### A target electron affinity among sheets that contain lead

For a set of 10 sheets that contain lead, the task is to find one with an electron affinity of 2.90 eV, within 0.07 eV. Candidates are calculated one by one with r2SCAN in GPAW. Earlier calculations give the following values of mean nearest-neighbour distance for the candidates.

```
candidate  mean nearest-neighbour distance (Å)
PbS                                      2.656
PbBi2Te4                                 3.136
Pb2SeS                                   2.721
Pb4SeS3                                  2.688
PbSb2Te4                                 3.088
PbBr2                                    3.055
Pb4Se3S                                  2.754
Pb8Se5S3                                 2.736
ZrPbBr6                                  2.690
Pb8SeS7                                  2.671
```

The choice was guided by earlier results for sheets that contain lead, among which those with a larger mean nearest-neighbour distance mostly also have a larger electron affinity. We start with Pb2SeS, which gives an electron affinity of 2.79 eV. Since the value is too low, the next candidate is Pb8Se5S3, with a larger mean nearest-neighbour distance of 2.736 Å. Its result is 2.81 eV. This is too low, so a crystal with a larger mean nearest-neighbour distance is next: Pb4Se3S, whose mean nearest-neighbour distance is 2.754 Å. It gives 2.86 eV. The result matches the target of 2.90 eV within the tolerance, so this crystal is the one sought.